At what strain along [001] under uniaxial stress does the uniaxial stress of Y2Ga8Co (P4/mmm) reach −2.83 GPa, within 0.30 GPa? Calculations with r2SCAN in the unnamed plane-wave code answer this. The available settings are -2, -1, +1 and +2 %. No others can be computed.

A first calculation at −1 % gives −1.49 GPa. The result is too high, and more stretching needs more tensile stress. So −2 % is the next setting. It yields −2.93 GPa. The target is −2.83 GPa, and this result lies within the tolerance. We stop here.